Which of the 8 crystals of space group Pmm2 has a minimum direct gap within 0.050 eV of 1.461 eV? I calculated the candidates in turn with optB88-vdW, using CP2K 2026.2. The geometries used here come from an earlier relaxation with PBE+D3(BJ). Below, the candidates are listed with their mean atomic mass, known in advance.

| candidate | mean atomic mass (u) |
|---|---|
| W3MoSe4S4 | 91 |
| WMo3S8 | 61 |
| W3MoTe4Se4 | 123 |
| W3MoS8 | 75 |
| W2TeSe3 | 122 |
| W3MoSe8 | 107 |
| AlB3N4 | 14 |
| HfTiGe2O8 | 42 |

Among crystals of space group Pmm2, a higher mean atomic mass has generally gone together with a smaller minimum direct gap in earlier results. The selection here is guided accordingly.

For the first candidate, W3MoSe4S4, the minimum direct gap comes out as 1.029 eV. Since the result is below the target, I chose a crystal with a lower mean atomic mass, namely WMo3S8 (61 u), which gave 1.472 eV. This is the crystal in question, and the search ends after two runs.